Target for this search: an electron affinity of 1.9 eV, within 0.1 eV, among 15 films with (110) faces. The candidates are calculated one by one with PBEsol in VASP.

From previous calculations, the following values of the band gap are known for the candidates.

```
candidate       crystal structure                    film  band gap (eV)
GaAs(110)             zinc blende                  16.0 Å           0.82
BaSrO2(110)                P4/mmm                   8.0 Å           1.92
LaTaN2O(110)                 Fmmm                   5.6 Å           1.98
YNbO4(110)                   C2/c                   9.5 Å           3.39
La2YCu3O6(110)               C2/m                  10.8 Å           2.28
Li2S(110)            antifluorite                  12.0 Å           3.47
AlAgSe2(110)                I-42d                   6.3 Å           1.29
HgCdTe2(110)               Pmc2_1                   4.0 Å           1.32
ZnSiAs2(110)                I-42d                   4.0 Å           1.17
Zn3Se2S(110)                    –  12 Å, S at the surface           1.67
Ca2Ge3O8(110)                C2/m                  15.4 Å           3.00
MgCdTe2(110)                I-42d                   9.1 Å           1.98
AlP(110)              zinc blende                   5.8 Å           0.33
LiInSe2(110)                I-42d                   6.3 Å           1.82
CdS(110)              zinc blende                  12.4 Å           1.47
```

In earlier work on films with (110) faces, crystals with a larger band gap have mostly shown a smaller electron affinity. The next candidate is chosen with this in mind.

Starting with Ca2Ge3O8(110), the result was 3.7 eV. The result exceeds the target. The next candidate is therefore Li2S(110), whose band gap is larger at 3.47 eV. Its result was 1.9 eV. Li2S(110) gives 1.9 eV, which satisfies the target of 1.9 eV. This concludes the search, which required two runs.